Searching films with (0001) faces that contain nitrogen for a wanted ionisation energy

Which of these 8 films with (0001) faces that contain nitrogen has an ionisation energy of 5.85 eV, within 0.04 eV? The ionisation energy is calculated with PBEsol in VASP, one candidate at a time.

Earlier calculations give the mean nearest-neighbour distance of each candidate, listed below.

\begin{tabular}{lrrr}
\hline
candidate & crystal structure & film & mean nearest-neighbour distance (Å) \\
\hline
Ge3N4(0001) & P6\_3/m & 6.2 Å & 1.78 \\
Sr3GaN3(0001) & P6\_3/m & 8.1 Å & 2.19 \\
Si15Sb2N18(0001) & – & 7 Å, Sb at the surface & 1.79 \\
Si15P2N18(0001) & – & 7 Å, P at the surface & 1.71 \\
Sn3N4(0001) & P6\_3/m & 6.9 Å & 2.06 \\
Ga3NO3(0001) & P6\_3/m & 7.8 Å & 1.81 \\
Si3N4(0001) & P6\_3/m & 5.8 Å & 1.66 \\
Si15As2N18(0001) & – & 7 Å, As at the surface & 1.79 \\
\hline
\end{tabular}

Since earlier results for films with (0001) faces that contain nitrogen show a larger mean nearest-neighbour distance mostly going with a lower ionisation energy, the search follows that pattern when choosing candidates.

Starting with Sn3N4(0001), we get 5.27 eV. That is too low, so next comes a crystal with a smaller mean nearest-neighbour distance: Si15Sb2N18(0001), at 1.79 Å. It gives 5.25 eV. With Si15Sb2N18(0001), the result moved away from the target instead of toward it. The mean nearest-neighbour distance isn't all that counts, so we go on with the search. Since that is too low, we pick Si3N4(0001), whose mean nearest-neighbour distance is smaller at 1.66 Å. Its result is 6.23 eV. From the last two results, a straight line suggests a mean nearest-neighbour distance of roughly 1.71 Å. We try Si15P2N18(0001) (1.71 Å), the nearest remaining, and get 5.83 eV. With 5.83 eV, Si15P2N18(0001) reaches the target. It took four runs.